On finding a specified work function among films with (100) faces that contain nitrogen

One of 8 films with (100) faces that contain nitrogen is to be identified whose work function comes to 5.38 eV, within 0.08 eV. The candidates are calculated in turn with LDA in Quantum ESPRESSO.

The mean nearest-neighbour distance of each candidate is known from earlier calculations and is listed in the following table.

```
candidate        crystal structure    film  mean nearest-neighbour distance (Å)
P3N5(100)                     Imm2   3.9 Å                                 1.58
ZrTiN(100)                  Pmn2_1   6.3 Å                                 2.01
HfTi5N6(100)                  C2/m  13.5 Å                                 2.05
Cu2IN(100)                   I-4m2   3.5 Å                                 1.92
Sc3AlIn2N6(100)               C2/m   4.7 Å                                 2.07
YSc5N6(100)                   C2/m   4.8 Å                                 2.07
WMoN2(100)                    Pnnm   7.3 Å                                 2.09
Y2Sc2InN5(100)                C2/m  14.1 Å                                 2.18
```

The selection relies on a trend found earlier for films with (100) faces that contain nitrogen: a larger mean nearest-neighbour distance mostly accompanies a smaller work function.

1. The first calculation, for Sc3AlIn2N6(100), yields a work function of 4.17 eV.
2. Being below the target, the result points to a crystal with a smaller mean nearest-neighbour distance. For Cu2IN(100), with 1.92 Å, the calculation gives 5.26 eV.
3. This is too low, so a crystal with a smaller mean nearest-neighbour distance is taken next: P3N5(100), with a mean nearest-neighbour distance of 1.58 Å. It gives 5.34 eV.

The crystal sought has thereby been found, after three runs in total.